**Selecting from crystals that contain niobium by formation energy**

Among 12 crystals that contain niobium, one with a formation energy within 0.10 eV/atom of −2.78 eV/atom is sought. Calculations with PBE in VASP are run for one candidate at a time.

The following table lists the known mean atomic mass of each candidate.

| candidate | structure | mean atomic mass (u) |
|---|---|---|
| NbAlO4 | I4_1/a | 30.65 |
| HfNbV2O8 | P2 | 41.77 |
| TiNbAl2Co4 | P4/mmm | 53.81 |
| ZrHfNb3CN4 | Imm2 | 61.65 |
| Hf3Ta2Nb2N7 | R3m | 84.37 |
| Ti2TaNbRu4 | P4/mmm | 96.73 |
| TaNb2Mn3Co6 | P6_3mc | 73.76 |
| Nb6Ni16SiGe6 | Fm-3m | 67.60 |
| TaNbAsP | Pm | 94.94 |
| Nb5CN4 | I4/m | 53.26 |
| TaNbW2 | C2/m | 160.38 |
| Nb2SbO7F | Amm2 | 39.87 |

For crystals that contain niobium, earlier results suggest that the formation energy is mostly higher where the mean atomic mass is higher. Candidates are chosen with this in mind.

First in line is Nb6Ni16SiGe6, with a formation energy of −0.41 eV/atom.

With the result too high, Nb2SbO7F follows, having a lower mean atomic mass of 39.87 u. It gives −2.24 eV/atom.

A linear estimate from the last two results gives a mean atomic mass of about 31.69 u. With 30.65 u, NbAlO4 is the closest of the remaining crystals, and it yields −2.77 eV/atom.

This is the crystal that was looked for, so the search ends here.